# Screening crystals that contain boron for a target effective electron mass

To find which of 8 crystals that contain boron came to an effective electron mass of 0.30 mₑ, within 0.01 mₑ, candidates were calculated singly in VASP 6.6.1 with MS2. Below, each candidate is listed with its minimum direct gap, taken from earlier calculations.

```json
[
  {"candidate": "InBN2", "structure": "P-4m2", "minimum direct gap (eV)": 0.861},
  {"candidate": "K2InBO4", "structure": "F-43m", "minimum direct gap (eV)": 2.358},
  {"candidate": "AlB2N3", "structure": "I-4m2", "minimum direct gap (eV)": 4.022},
  {"candidate": "K2GaBO4", "structure": "F-43m", "minimum direct gap (eV)": 3.980},
  {"candidate": "B6As", "structure": "R-3m", "minimum direct gap (eV)": 3.232},
  {"candidate": "Al2BSb2As", "structure": "P3m1", "minimum direct gap (eV)": 0.421},
  {"candidate": "K2ScBO4", "structure": "F-43m", "minimum direct gap (eV)": 3.287},
  {"candidate": "AlBP2", "structure": "P3m1", "minimum direct gap (eV)": 1.884}
]
```

Earlier results for crystals that contain boron showed that those with a larger minimum direct gap mostly had a larger effective electron mass, and this guided the choice of candidates.

First, B6As was taken, giving an effective electron mass of 0.33 mₑ. Too high. The search moved to a smaller minimum direct gap and chose AlBP2, at 1.884 eV, which gave 0.30 mₑ. With this result the crystal sought was found, and no further candidates were calculated.